The question is which of 16 crystals of space group R-3 has a band gap of 3.37 eV, within 0.30 eV. I calculated the band gap with rSCAN in VASP 6.6.1, one candidate at a time. Structural relaxation was done separately, with PBEsol, before any of these values were calculated.

Here are the candidates with their known mean atomic mass:

```
candidate  mean atomic mass (u)
SnPb6Se7                    137
LiBiO3                       53
CaZnC2O6                     23
MgSiO3                       20
BaBiO3                       79
NaBiO3                       56
VInO3                        43
La2ZnNiO6                    50
Al2O3                        20
MgGeO3                       29
AgBiO3                       73
Si                           28
Li2TaNbO6                    38
SnPb6S7                     113
ZnSnO3                       46
C                            12
```

Among crystals of space group R-3, the earlier data show mean atomic mass and band gap mostly moving in opposite directions: a higher mean atomic mass usually means a smaller band gap. The choice of candidates follows that. First up: BaBiO3, with a band gap of 0.25 eV. That's below the target. Next is MgGeO3, whose mean atomic mass is lower at 29 u, and it gives 4.65 eV. Drawing a straight line through the previous two points, the target should be near a mean atomic mass of 44 u. The nearest remaining candidate is VInO3, at 43 u, which gives 2.61 eV. A straight-line fit to the last two points suggests a mean atomic mass of about 38 u. That makes Li2TaNbO6 (38 u) the best remaining pick, and it comes out at 3.29 eV. This one meets the target of 3.37 eV, so the search ends here after four runs.